Which pressure gives ZnCu (CsCl type) a density of 9.95 g/cm³? The tolerance is 0.20 g/cm³. Runs with r2SCAN in the unnamed code settle this. Each run must use one of the settings -2, -1, 0, 3, 7, 15, 30, 50, 75 and 100 GPa.

Starting at 0 GPa gives a value of 8.61 g/cm³. It is known that pressure raises the density. The value reached so far is too low. The next run therefore uses 50 GPa. Its result is 10.71 g/cm³. Drawing a straight line through the last two results gives about 31.9 GPa. The closest setting available is 30 GPa. It yields 10.03 g/cm³. This lies within the tolerance, and the search ends.